Which of the crystals that contain lutetium has the wanted band gap

Here the question is which of 12 crystals that contain lutetium gives a band gap of 1.321 eV. A deviation of 0.200 eV is allowed. The band gap is calculated candidate by candidate, using PBE in SIESTA.

Earlier calculations give the volume per atom of each candidate. The table lists them.

\begin{tabular}{lrr}
\hline
candidate & structure & volume per atom (Å³) \\
\hline
LuTa2AlO8 & P2 & 11.6 \\
Lu2Zn17 & R-3m & 15.2 \\
LuGa2InO6 & P-3m1 & 12.4 \\
LuCuIN & P3m1 & 20.5 \\
NaLuO2 & I4\_1/amd & 13.2 \\
La2LuYO6 & Pm & 15.1 \\
Lu2Ge2O7 & Fd-3m & 11.3 \\
LuAlO3 & P6\_3/mmc & 11.7 \\
Li2LuMg & Heusler & 21.7 \\
LuAlGa2O6 & Cm & 11.9 \\
Lu2CoRu5B4 & Cmmm & 12.7 \\
LuInAu2 & Heusler & 20.8 \\
\hline
\end{tabular}

Earlier results cover crystals that contain lutetium. In them, the band gap is mostly smaller where the volume per atom is larger. This helps decide which candidate to try. Lu2Ge2O7 is calculated first. The result is 2.586 eV. That is too high. So the next crystal should have a larger volume per atom. The choice is La2LuYO6, with a volume per atom of 15.1 Å³. It gives 4.024 eV. This step went the wrong way. La2LuYO6 was chosen for its volume per atom, but the result moved away. The volume per atom alone does not decide. The search continues. Since the value exceeds the target, the search moves to a larger volume per atom. Li2LuMg, at 21.7 Å³, gives 0.000 eV. Use a straight line through the two latest results. It suggests a volume per atom of about 19.5 Å³. The nearest candidate left is LuCuIN, at 20.5 Å³. It gives 1.331 eV. The search ends here. This crystal is the one sought.